Adjustment of biaxial strain in the (110) plane to reach the required minimum direct gap of TiO2 (I4_1/amd)

For TiO2 (I4_1/amd), the biaxial strain in the (110) plane is varied until the minimum direct gap equals 2.28 eV within 0.01 eV. Each run is a PBEsol calculation in VASP. Only the settings -3, -2, -1 and 0 % can be run.

A first calculation at 0 % returns 2.41 eV. Result of the first run, made at an extreme setting: too high. This leaves settings on one side only. -1 % is run next and gives 2.38 eV. The result moved toward the target but did not reach it, so the search continues to -2 %, which gives 2.33 eV. Drawing a straight line through the last two points puts the target near -3.0 %. The run at -3 %, the closest available setting, gives 2.27 eV. The target of 2.28 eV is met within tolerance, and the search stops here.

The table below lists every run described above, in order of execution.

```
strain (%)	minimum direct gap (eV)
0	2.41
-1	2.38
-2	2.33
-3	2.27
```